Adjusting pressure to set the lattice parameter a of ScTaO4 (P-4m2)

Target: a lattice parameter a of 3.4443 Å (tolerance 0.0009 Å) for ScTaO4 (P-4m2), adjusted through the pressure. Method: LDA, VASP. The computed settings are restricted to 0, 1.5, 3 and 4.5 GPa.

At 0 GPa, the first calculation yields 3.4621 Å. It is known that pressure usually shortens the lattice parameters. As the value so far is too high, the next run used 1.5 GPa and yielded 3.4561 Å. Drawing a straight line through the last two points places the target at about 4.5 GPa. The run at 4.5 GPa, the nearest available setting, gives 3.4446 Å. This value lies within the tolerance of the target, and the search stops here.